Which biaxial strain in the (001) plane gives Al5Ga3N8 (Cm) the wanted band gap

Question: at which biaxial strain in the (001) plane does the band gap of Al5Ga3N8 (Cm) reach 3.412 eV, within 0.007 eV? Calculations with PBE in CP2K answer it. Geometries were not relaxed here. They were taken from a relaxation with PBEsol. Runs are available only at -1.5, -1, -0.5 and 0 %.

First run: 0 %, giving 3.356 eV.

Since the first value was too low and came from an end setting, the search can only move one way. It moves to -1 %, which gives 3.430 eV.

The runs at -1 % and 0 % are on either side of the target. The next one is at -0.5 % and gives 3.395 eV.

No available setting hits 3.412 eV. Between -1 % and -0.5 % the result crosses the target, but both ends fall outside the tolerance. Nearest: -0.5 %, 3.395 eV. Straight-line estimate: about -0.74 %.